### Search over strain along [110] under uniaxial stress for the volume per atom of ScF3 (ReO3 type)

Target: volume per atom of 16.20 Å³ for ScF3 (ReO3 type), within 0.01 Å³. Setting to vary: strain along [110] under uniaxial stress. Calculations with PBEsol in VASP 6.6.1. The available settings are -3, -2, -1 and 0 %. Nothing in between can be run.

At 0 % the value is 16.32 Å³.

The result is too high. From physics, stretching a crystal usually gives it more volume. So the search goes to -2 %. It gives 16.24 Å³.

A line through the last two points hits the target near -3.0 %. Closest option is -3 %. Got 16.20 Å³.

This meets the target of 16.20 Å³. Done after three runs.